Using PET-OMat-S in UPET, we calculate the strain normal to the plane of NbVN2 (P-6) at several values of the biaxial strain in the (0001) plane until it reaches -0.8 %, within 0.1 %. Here the available settings are -3, -1.5, +1.5 and +3 %, and results exist for no others.

At +3 %, the first run gives a value of -1.0 %.
We know that a crystal that is stretched in a plane usually gets thinner across it. With the value so far too low, this tells us to continue with +1.5 %, and that run yields -0.5 %.
Although -0.8 % falls between the results for the neighbouring settings +1.5 % and +3 %, neither of them comes within the tolerance, so the search ends without a match. Of the two, +3 % comes closest with -1.0 %, and interpolating linearly between them puts the target near +2.4 %.